Which of 12 crystals that contain oxygen has a basal-plane lattice thermal conductivity at 300 K within 0.6 W/(m K) of 3.3 W/(m K)? Candidates are calculated one by one with r2SCAN in the unnamed code.

For each candidate, the mean atomic mass is available in advance:

| candidate | structure | mean atomic mass (u) |
|---|---|---|
| YPO4 | I4_1/amd | 30.65 |
| InPO4 | I4_1/amd | 34.96 |
| LiAlO2 | P4_12_12 | 16.48 |
| LiIO3 | P6_3 | 36.37 |
| ScPO4 | I4_1/amd | 23.32 |
| NaNbO3 | R3c | 32.78 |
| CO2 | P4_12_12 | 14.67 |
| GeO2 | P4_12_12 | 34.88 |
| NaIO3 | P6_3 | 39.58 |
| NaAlO2 | P4_12_12 | 20.49 |
| LiNbO3 | R3c | 29.57 |
| KNbO3 | R3m | 36.00 |

The candidates are crystals that contain oxygen. For such crystals that contain oxygen, earlier results link a higher mean atomic mass with a lower basal-plane lattice thermal conductivity at 300 K in most cases. The choice relies on this link.

For the first candidate, NaIO3, the basal-plane lattice thermal conductivity at 300 K comes out as 1.8 W/(m K).

The value falls short of the target, so the search moves to a lower mean atomic mass. LiIO3, at 36.37 u, gives 2.2 W/(m K).

On a linear estimate, the target corresponds to a mean atomic mass of about 27.54 u. Among the candidates not yet tried, LiNbO3 is closest with 29.57 u. Its result is 4.0 W/(m K).

Fitting a straight line to the last two points gives a target mean atomic mass near 32.21 u. NaNbO3, with 32.78 u, is the nearest candidate left and gives 3.7 W/(m K).

The result matches the target of 3.3 W/(m K) within the tolerance, so this crystal is the one sought.